## Crystals of three elements: screening by minimum direct gap

For 11 crystals of three elements, the question is which one has a minimum direct gap of 5.224 eV within 0.200 eV. Runs use LDA with GPAW, one crystal at a time. The geometries were relaxed with r2SCAN prior to these calculations.

Each candidate with its known mean atomic mass:

| candidate | structure | mean atomic mass (u) |
|---|---|---|
| Zn3CdSe4 | Pmm2 | 78.1 |
| Ge5Te4S | Cm | 90.6 |
| Ge2SnN4 | P2_1/m | 45.7 |
| AlBN2 | P3m1 | 16.5 |
| BaTiO3 | P4mm | 46.6 |
| Al5GaP6 | Cm | 32.5 |
| Ga3AsP2 | Cm | 57.7 |
| K3InF6 | Fm-3m | 34.6 |
| Hf3SnO8 | P2 | 65.2 |
| HfZnN2 | I4_1/amd | 68.0 |
| SiGeO4 | P312 | 27.5 |

In earlier results for crystals of three elements, those whose mean atomic mass is higher mostly have a smaller minimum direct gap. The selection follows this rule, restricted to crystals of three elements. The first candidate is Zn3CdSe4, with a minimum direct gap of 0.739 eV. The result falls short of the target. Next is AlBN2, whose mean atomic mass is lower at 16.5 u, and it gives 5.236 eV. The value lies within the tolerance, so this crystal is the answer to the search.